The biaxial strain in the (100) plane required for a target volume per atom in MnFe2Ni3 (C2/m)

The aim was to find the biaxial strain in the (100) plane for which the volume per atom of MnFe2Ni3 (C2/m) equals 11.358 Å³ within 0.010 Å³. All runs used PET-OMat-S in UPET 0.3.1. Calculations are available only at the following settings: -1.5, -1, -0.5 and 0 %.

The first setting, -1.5 %, gives a value of 11.235 Å³. Because stretching a crystal usually gives it more volume, a value that is too low indicates on which side the target lies. The next run was therefore made at -1 % and yielded 11.302 Å³.

A straight line through the last two runs reaches the target at about -0.58 %. The nearest available setting, -0.5 %, gives 11.364 Å³. With the target of 11.358 Å³ reproduced within the tolerance, the search is complete.